Finding the right share of Sb replaced by P for the Young's modulus of GaSb (zinc blende)

We looked for the share of Sb replaced by P that brings the Young's modulus of GaSb (zinc blende) to 115 GPa, with a tolerance of 3 GPa, using PBEsol in VASP 6.6.1. Only the settings 0, 25, 50, 75 and 100 % were possible for the runs.

The run at 50 % comes out at 96 GPa. That falls short of the target. To find out which direction helps, we made a second run at 75 % and got 113 GPa. This meets the target of 115 GPa within the tolerance, which ends the search.